# Screening films that contain selenium by ionisation energy

There are 13 films that contain selenium to choose from. We want one whose ionisation energy is 5.60 eV, within 0.07 eV, and we calculate one candidate at a time with HSE06 in VASP. These results rest on structures relaxed with PBEsol, which is another method than the one used here.

Earlier calculations provide a useful starting point. The table lists the band gap of every candidate.

```
candidate	crystal structure	film	band gap (eV)
Pb4Se3S(110)	P4/mmm	9.1 Å	1.262
BeSe(110)	zinc blende	9.1 Å	3.041
GaCuSe2(110)	I-42d	4.0 Å	2.848
ZnBe3Se2S2(11-20)	R3m	7.2 Å	3.546
Sc2SnSe2O3(001)	–	10 Å, Se at the surface	0.763
ZnCd3Se3S(010)	Cm	10.4 Å	2.552
Sc2Sb2Te5Se(010)	Cm	6.0 Å	0.937
MgCdSe2(11-20)	R3m	6.4 Å	2.951
MgHg2SeS2(11-20)	P3m1	6.3 Å	2.269
ZnCd3Se2S2(010)	Cm	10.3 Å	2.732
Hg2SeS(11-20)	P3m1	6.4 Å	2.010
Cd2Hg3Te4Se(100)	Imm2	9.1 Å	1.562
GeSnTeSe(11-20)	R3m	8.3 Å	0.992
```

In earlier results for films that contain selenium, crystals with a larger band gap mostly show a higher ionisation energy. The choice of candidate follows this trend.

We start the search with Sc2Sb2Te5Se(010) and obtain 5.29 eV. The value is below the target. We therefore choose Pb4Se3S(110), which has a larger band gap of 1.262 eV, and obtain 4.68 eV. With Pb4Se3S(110) we moved away from the target, not toward it. The band gap is a guide, not a rule, so the search continues. We are below the target, so the next crystal should have a larger band gap. ZnCd3Se2S2(010) fits, with 2.732 eV, and gives 6.52 eV. Drawing a straight line through the last two results, we expect the target near a band gap of 1.997 eV. The closest remaining candidate is Hg2SeS(11-20) at 2.010 eV, and it gives 6.19 eV. Too high. To bring the value down, we move to a smaller band gap. The next candidate is Cd2Hg3Te4Se(100) with 1.562 eV, and it gives 5.58 eV. We are now within the tolerance, so this is the crystal the search was meant to find.